We have 8 arsenic-doped crystals. We want one whose substitution energy is 1.331 eV, give or take 0.070 eV. Candidates are calculated one by one with MACE-MPA-0 in MACE.

Earlier calculations give the change in volume per atom of each candidate. They are listed below.

| candidate | crystal structure | defect | change in volume (%) |
|---|---|---|---|
| Si3Sn | R3m | As-doped, +3% biaxial strain in the (0001) plane, cell of 28 atoms | 0.0 |
| NbSiC2 | P3m1 | As-doped, cell of 32 atoms | 3.7 |
| Si3C | P3m1 | As-doped, cell of 32 atoms | 7.5 |
| Ti4BS2N | P-3m1 | As-doped, cell of 32 atoms | 3.7 |
| Al4C3 | R-3m | As-doped, cell of 63 atoms | 2.8 |
| ZnCdTeSe | R3m | As-doped, cell of 28 atoms | 0.4 |
| Si3Ge5 | P-43m | As-doped, cell of 32 atoms | 0.2 |
| Ga2TeSe2 | I4_1md | As-doped, cell of 30 atoms | 1.0 |

Earlier work on arsenic-doped crystals helps here. In those crystals, the substitution energy mostly rises as the change in volume per atom rises. So we pick candidates accordingly.

Our first choice is As-doped Si3Sn. The calculation gives −0.107 eV.

Too low. The next candidate should have a larger change in volume per atom. We take As-doped NbSiC2 (3.7 %), which gives 1.304 eV.

That is the crystal we wanted. It took two runs.